Solution: choosing the biaxial strain in the (0001) plane that gives W2Mo (CdI2 type) its wanted in-plane stress

For W2Mo (CdI2 type), find the biaxial strain in the (0001) plane at which the in-plane stress comes to -2.8 GPa within 0.6 GPa. Each run is a calculation with PET-MAD-S 1.6 in UPET. Only the following settings are available: -1.5, -0.75, +0.75 and +1.5 %.

Run one is made at +1.5 % and gives 5.8 GPa.

The value so far is too high. Since more stretching needs more tensile stress, the next setting is -0.75 %, which gives -2.9 GPa.

That result is close enough to the target of -2.8 GPa, and the search stops after two runs.